For NaTaSO2 (P4/mmm), the biaxial strain in the (110) plane is varied until the minimum direct gap lies within 0.008 eV of 2.211 eV. The minimum direct gap at each setting is calculated with G0W0@PBE in VASP 6.6.1. Lattice parameters and atomic positions were fixed at the values from an LDA relaxation. Runs are available only at -2, -1, 0, +1 and +2 %.

A first calculation at +1 % yields 2.352 eV. The value exceeds the target. With a single point the direction is unknown, so the next run is at +2 %, giving 2.365 eV.

Since the value moved away from the target, −1 % on the other side comes next and yields 2.277 eV. The change was in the right direction but too small. Going further, to −2 %, gives 2.208 eV. The value falls inside the tolerance, and the search ends here.